Finding a wanted band gap among crystals that contain cadmium

Here the question is which of 14 crystals that contain cadmium has a band gap of 1.44 eV, within 0.20 eV. To answer it, I calculate the band gap with G0W0@PBE in VASP 6.6.1, one crystal at a time. The geometries were fixed in advance by a relaxation with PBEsol, and these calculations used them as they were. The table below gives the mean atomic mass of each candidate, which is known in advance.

```
candidate,structure,mean atomic mass (u)
BeCdTeSe,Pmm2,82
BaCdF4,R-3m,54
CsCdF3,cubic perovskite,60
Cd2H2BrClO2,P3m1,47
Mg2CdHg3O6,C2/m,72
ZnBe2CdO4,Pm,32
ZnCdF4,Cmmm,42
MgCdTe2,P3m1,98
ZnCd2Se3,P3m1,88
CdCO3,R-3c,34
CdF2,fluorite,50
ZnCdSeS,P3m1,72
LiInCd2Se4,I-42m,83
MgCdTe2,R3m,98
```

Earlier results on crystals that contain cadmium link a higher mean atomic mass to a smaller band gap in most cases, and I rely on that when picking candidates.

For CdCO3, the first crystal I calculate, the result is 4.90 eV. The result lies above the target. Next I take Mg2CdHg3O6, with a higher mean atomic mass of 72 u, and obtain 2.81 eV. Too high, so the next candidate should have a higher mean atomic mass. I pick ZnCd2Se3, with 88 u, which gives 1.37 eV. This candidate is the one I wanted, found after three runs.